## Finding the biaxial strain in the (0001) plane that gives W2TeSe3 (P3m1) the wanted band gap

At which biaxial strain in the (0001) plane does the band gap of W2TeSe3 (P3m1) reach 0.57 eV, within 0.03 eV? We answered this with calculations using rVV10 in the unnamed code. Calculations are available only at -3, -1.5, 0, +1.5 and +3 %, so the answer is limited to these settings.

The first run, at 0 %, gives 0.81 eV.

Since the value is too high and one run cannot tell which way to go, we checked −3 % as well and found 0.86 eV.

Moving the wrong way, the result called for a run on the other side, at +1.5 %, which yields 0.58 eV.

This is within the tolerance, which ends the search after three runs.